### Screening point defects in crystals that contain magnesium for a chosen maximum gap near the Fermi level

In this exercise, the maximum gap near the Fermi level of 12 point defects in crystals that contain magnesium is calculated candidate by candidate with PBE in Quantum ESPRESSO 7.5, until one is found at 2.22 eV within 0.10 eV. Earlier calculations provide the change in volume per atom for every candidate. These values are collected below.

| candidate | crystal structure | defect | change in volume (%) |
|---|---|---|---|
| Mg4SiGeO8 | P3m1 | 25% Ag | 7.1 |
| MgZn3O4 | P-43m | 8.33% Cu | −0.3 |
| MgZnGe2O6 | R3 | 25% Ga | 0.7 |
| Li2MgPbP2O8 | P-3 | 4.17% N | 1.0 |
| MgCd5Te3S3 | Pm | 20% Al | 0.1 |
| MgZnO2 | C2/m | Ga-doped, cell of 36 atoms | 1.5 |
| MgCdC2O6 | R-3 | Ca-doped, cell of 40 atoms | 3.7 |
| MgZn5O6 | Cm | Ga-doped, cell of 24 atoms | 1.1 |
| MgZnCd2Te4 | I-4 | Cu-doped, cell of 32 atoms | −2.1 |
| MgZn4CdO6 | P3m1 | Al-doped, cell of 36 atoms | −0.5 |
| MgCd3S4 | P-43m | P-doped, cell of 32 atoms | 0.2 |
| MgCdTe2 | P3m1 | Cl-doped, cell of 36 atoms | 0.6 |

For point defects in crystals that contain magnesium, earlier results indicate that the maximum gap near the Fermi level is mostly larger where the change in volume per atom is larger. The choice of candidate is guided accordingly.

We begin with P-doped MgCd3S4, for which the calculation gives 1.30 eV.

Too low a value calls for a larger change in volume per atom. The next candidate is Ga-doped MgZn5O6, at 1.1 %, and it yields 0.93 eV.

For Ga-doped MgZn5O6, the value moved away from the target rather than toward it. The change in volume per atom is therefore not the only factor, and the search goes on. Since the value is too low, the next candidate should have a larger change in volume per atom. We choose Ca-doped MgCdC2O6 (3.7 %), which gives 3.40 eV.

A linear estimate from the last two results places the target near a change in volume per atom of 2.5 %. The closest remaining candidate is Ga-doped MgZnO2, with 1.5 %. It yields 2.14 eV.

This crystal is therefore the one sought, and the search ends here.